Which of 12 crystals that contain mercury has an effective hole mass of 0.87 mₑ, within 0.03 mₑ? The effective hole mass is calculated with PBEsol in GPAW 26.7.0, one candidate at a time.

Values of the band gap are available for all candidates from earlier calculations. They are set out in the following table.

\begin{tabular}{lr}
\hline
candidate & band gap (eV) \\
\hline
MgHg2S3 (I-4m2) & 0.5 \\
Mg2ZnHgTe4 (Cm) & 0.9 \\
Zn2BeHgTe4 (C2) & 1.0 \\
Mg2HgSe2S (Cmc2\_1) & 1.5 \\
Zn2CdHgTe4 (Cm) & 0.5 \\
CuAgHgSiS4 (I-4) & 0.4 \\
MgHgS2 (R-3m) & 1.5 \\
MgHgSe2 (P3m1) & 0.3 \\
Cd5HgSe3S3 (Cm) & 0.4 \\
Zn2HgS3 (I-4m2) & 0.9 \\
Cs2HgBr4 (P2\_1) & 2.4 \\
ZnHgSnSeS3 (P1) & 1.0 \\
\hline
\end{tabular}

In earlier results for crystals that contain mercury, the band gap and the effective hole mass mostly rise together: a larger band gap is accompanied by a larger effective hole mass. The choice of candidates follows this trend.

The first crystal calculated is Mg2HgSe2S, with an effective hole mass of 0.42 mₑ.

Too low a value calls for a larger band gap, and Cs2HgBr4, with 2.4 eV, is calculated next, yielding 0.87 mₑ.

This is the crystal that was sought, and the search ends after two runs.